**A wanted density for H5C7 (P2_1), reached by changing the pressure**

At which pressure does the density of H5C7 (P2_1) come to 1.43 g/cm³? The tolerance is 0.02 g/cm³. Runs are done with r2SCAN+D3(BJ) in the unnamed plane-wave code. The choice is limited to 0, 1.5, 3 and 6 GPa. Runs at other settings are not possible.

Run 1, at 0 GPa: 1.31 g/cm³. Pressure raises the density. The value so far is too low. So 3 GPa is tried next. It gives 1.53 g/cm³.

The last two points on a straight line give about 1.6 GPa for the target. The run goes to 1.5 GPa, the nearest option, and gives 1.44 g/cm³. This is within the tolerance. The search ends here.